We want the strain along [11-20] under uniaxial stress at which the density of SiC (P6_3mc) comes to 3.091 g/cm³, give or take 0.007 g/cm³. Calculations with PBE in GPAW 26.7.0 should tell us. The settings available for runs are -3, -1.5, 0, +1.5 and +3 %, and only those.

Our first run is at 0 %. It comes out at 3.156 g/cm³.

So far the result is too high. We know that stretching a crystal usually lowers its density, so that points to +3 % as the next setting. It gives 3.092 g/cm³. Good enough: it is inside the tolerance band around 3.091 g/cm³, so no further runs are needed.